Tuning the density of PbZrO3 (Amm2) through the biaxial strain in the (010) plane

The task was to set the biaxial strain in the (010) plane so that PbZrO3 (Amm2) had a density of 8.22 g/cm³, within 0.01 g/cm³. Calculations with LDA in CP2K 2026.2 answered it. The available settings were -1, -0.5, 0, +0.5 and +1 %. No others could be used.

At 0 %, the first run gave 8.17 g/cm³. Stretching a crystal usually lowers its density. The value so far was too low, so this fixed the side to search. We ran -0.5 % and obtained 8.22 g/cm³. That fell within the tolerance. No further run was needed.